Target: a density of states near the Fermi level of 0.368 states/eV per atom, within 0.030 states/eV per atom, among 11 films that contain silicon. Candidates were calculated one by one with r2SCAN in the unnamed code. The mean nearest-neighbour distance of each candidate is already known from earlier calculations:

\begin{tabular}{lrrr}
\hline
candidate & crystal structure & film & mean nearest-neighbour distance (Å) \\
\hline
NbWSi2C4(11-20) & P3m1 & 4.7 Å & 1.8905 \\
VMo4Si2Ge(101) & I4/mcm & 6.5 Å & 2.5265 \\
NiPdSiGe(010) & Pmc2\_1 & 17.8 Å & 2.3539 \\
W3MoSi8(010) & Cmmm & 3.9 Å & 2.4905 \\
ThCu2Si2(100) & P4/nmm & 6.1 Å & 2.5126 \\
ZrSi(001) & Pnma & 5.3 Å & 2.5647 \\
CoNiSi2(001) & P2\_1 & 4.5 Å & 2.2638 \\
Co2PdPtSi4(010) & – & 12 Å, Pd at the surface & 2.2843 \\
ThCoSi3(100) & I4mm & 12.4 Å & 2.4022 \\
TiTaSi3Ge(110) & – & 8 Å, Ge at the surface & 2.5071 \\
Ti2MoSi6(001) & C222 & 19.4 Å & 2.5412 \\
\hline
\end{tabular}

Among earlier results for films that contain silicon, those with a larger mean nearest-neighbour distance mostly have a higher density of states near the Fermi level, which guides the choice here.

For ThCu2Si2(100), the first candidate, the density of states near the Fermi level is 0.615 states/eV per atom. The result is above the target, so we moved to NiPdSiGe(010), whose mean nearest-neighbour distance is smaller at 2.3539 Å. It gives 0.391 states/eV per atom. So this is the one, and the search is complete after two runs.